# Locating the biaxial strain in the (001) plane at which NaCl (rock salt) reaches a target strain normal to the plane

Search over biaxial strain in the (001) plane for NaCl (rock salt). Goal: strain normal to the plane -1.081 % ± 0.100 %. Each run uses PBE in Quantum ESPRESSO. Runs are available only at -2.4, -1.2, +1.2 and +2.4 %.

First run, at -1.2 %: 0.604 %. The result so far is too high, and a crystal that is stretched in a plane usually gets thinner across it. This points to +1.2 %, which gives -0.571 %. A straight line through the last two runs reaches the target at about +2.2 %. The nearest available setting, +2.4 %, gives -1.111 %. This is within tolerance. The search ends.